Target: a surface energy of 1.07 J/m² within 0.03 J/m². Candidates: 13 films with (100) faces. Calculations: PET-OMAD-S+D3(BJ), UPET 0.3.1, one at a time. The mean nearest-neighbour distance of each candidate is known from earlier calculations:

| candidate | crystal structure | film | mean nearest-neighbour distance (Å) |
|---|---|---|---|
| Al3Sb2P(100) | Imm2 | 10.5 Å | 2.44 |
| SrCaTi2O6(100) | I-42m | 10.8 Å | 1.97 |
| Na3VO4(100) | I-42m | 12.5 Å | 1.90 |
| Sc2GeTe2Se2(100) | Imm2 | 5.6 Å | 2.60 |
| AlGa2P3(100) | I-4m2 | 3.9 Å | 2.29 |
| Ag3PS4(100) | Pmn2_1 | 11.3 Å | 2.20 |
| NaZnAs(100) | P4/nmm | 8.2 Å | 2.61 |
| AlGa2Sb3(100) | I-4m2 | 8.8 Å | 2.63 |
| Sr2HfTiO6(100) | I4/m | 5.6 Å | 2.00 |
| AlB2N3(100) | I-4m2 | 5.4 Å | 1.50 |
| Mg3Zn2HgO6(100) | C2 | 14.7 Å | 1.96 |
| InAlN2(100) | Pna2_1 | 8.6 Å | 1.89 |
| Ga5As3P2(100) | Imm2 | 5.9 Å | 2.36 |

Among films with (100) faces, a larger mean nearest-neighbour distance has mostly gone with a lower surface energy in earlier results. The choice of candidate follows this trend. Run 1, AlB2N3(100): 1.40 J/m². The result exceeds the target. Next: InAlN2(100), whose mean nearest-neighbour distance is larger (1.89 Å). Result: 2.13 J/m². The result for InAlN2(100) moved away from the target, against the rule of thumb. So mean nearest-neighbour distance is not all that counts. The search continues. Since the last result is too high, the next candidate has a larger mean nearest-neighbour distance: AlGa2Sb3(100), at 2.63 Å, giving 0.80 J/m². The linear estimate for the mean nearest-neighbour distance is about 2.48 Å, and of the remaining candidates Al3Sb2P(100) comes nearest, with 2.44 Å. It gives 0.93 J/m². A straight line through the last two results puts the target at a mean nearest-neighbour distance of about 2.24 Å. Nearest among those left: Ag3PS4(100) (2.20 Å), which gives 0.68 J/m². Result for Ag3PS4(100): further from the target, against expectation from mean nearest-neighbour distance. The search continues nonetheless. Since the last result is too low, the next candidate has a smaller mean nearest-neighbour distance: Na3VO4(100), at 1.90 Å, giving 1.06 J/m². The result matches the target 1.07 J/m², so this is the crystal looked for. The search stops after six runs.